Which of 12 crystals that contain molybdenum has a volume per atom of 21.62 Å³, within 0.40 Å³? We calculate the volume per atom one candidate at a time with optB88-vdW in CP2K. The mean atomic masses of all candidates are available beforehand and listed here:

| candidate | structure | mean atomic mass (u) |
|---|---|---|
| WMoTe2S2 | P-6m2 | 100 |
| W2Mo2Te5S3 | Pm | 108 |
| MoS2 | R3m | 53 |
| WMoSeS3 | P3m1 | 76 |
| TiReMo2S8 | Imm2 | 57 |
| TiWMo2Se8 | Pmm2 | 88 |
| V2Mo2Si5Ge3 | Amm2 | 54 |
| TiMoSi2 | Pmc2_1 | 50 |
| NbWMo6 | Pmmm | 107 |
| MoPb2O5 | C2/m | 74 |
| VMo3Se8 | Pmm2 | 81 |
| ReWMo2P4I4 | Pm | 99 |

We choose candidates with one rule in mind: in earlier results for crystals that contain molybdenum, those with a higher mean atomic mass mostly had a larger volume per atom. First up is WMoTe2S2, which gives 22.40 Å³. That result is too high, so a crystal with a lower mean atomic mass comes next: ReWMo2P4I4, whose mean atomic mass is 99 u. It gives 23.76 Å³. ReWMo2P4I4 does not follow the rule of thumb: its result lies further from the target. Other things besides the mean atomic mass matter, and the search continues. Since the value is too high, we picked TiWMo2Se8, which has a lower mean atomic mass of 88 u. The result is 21.67 Å³. The value is within the tolerance, so the search ends with this crystal after three runs.